# Crystals of two elements: search for a given density

Among 15 crystals of two elements, we looked for a density of 2.480 g/cm³ to within 0.600 g/cm³, calculating one candidate at a time with PBEsol in VASP 6.6.1. The candidates and their already known mean atomic masses were as follows.

| candidate | structure | mean atomic mass (u) |
|---|---|---|
| Cu3Pt | I4/mmm | 96.43 |
| TiIr3 | I4/mmm | 156.13 |
| Ti3Hg | Cu3Au type | 86.05 |
| MoSi2 | P6_422 | 50.71 |
| InAu3 | Fmmm | 176.43 |
| Si11C | Pmm2 | 26.75 |
| Nd2O3 | P-3m1 | 67.30 |
| Fe2Sn | Cmmm | 76.80 |
| FeGe | P6_3/mmc | 64.24 |
| Ag3Pd2 | P-3m1 | 107.29 |
| AgW3 | Fm-3m | 164.85 |
| B2S3 | P3_121 | 23.56 |
| MgIn3 | Cmmm | 92.19 |
| TaPt | P4/mmm | 188.01 |
| CoAg | Cmmm | 83.40 |

We used a trend from earlier results for crystals of two elements: those with a higher mean atomic mass mostly have a higher density. For Ti3Hg, the first candidate, the result was 8.431 g/cm³. Since the result was too high, we chose Si11C, with a lower mean atomic mass (26.75 u). Its result was 2.450 g/cm³. That matched the target of 2.480 g/cm³, and no further crystals were checked.